For CuAu2 (P-3m1), the biaxial strain in the (0001) plane is sought at which the density comes to 16.175 g/cm³, within 0.020 g/cm³. Each run is a calculation with PBE+D3(BJ) in CP2K 2026.2. The set of settings at which calculations were possible is limited to -0.75, 0, +0.75 and +1.5 %.

The search begins at 0 %, where the value obtained is 16.302 g/cm³. The value obtained so far is too high. Since stretching a crystal usually lowers its density, the next run uses +1.5 %, which gives 16.076 g/cm³. The last two results, joined by a straight line, indicate a setting of about +0.84 %. The next run uses the closest available value, +0.75 %, and gives 16.183 g/cm³. The target is thus reached within the tolerance, and the search ends here.